### In2O3 (Pbcn) and share of In replaced by Sc: a step-by-step search for a wanted effective electron mass

In this example we want to find the share of In replaced by Sc at which the effective electron mass of In2O3 (Pbcn) comes to 0.616 mₑ, within 0.020 mₑ. We answer this with calculations using r2SCAN in GPAW. Only 0, 25, 50 and 75 % are available as settings for the runs, and any answer must be chosen from among them.

We begin with a first run at 50 %, which gives 0.386 mₑ.

So far the result is too low. With only one point we do not know which way the setting should move, so a second run at 25 % follows, giving 0.280 mₑ.

The direction of the last step was wrong, so we switch to the other side with a run at 75 %. This yields 0.619 mₑ.

This is close enough to 0.616 mₑ to count as a match, so no further runs are needed. In total we made three runs.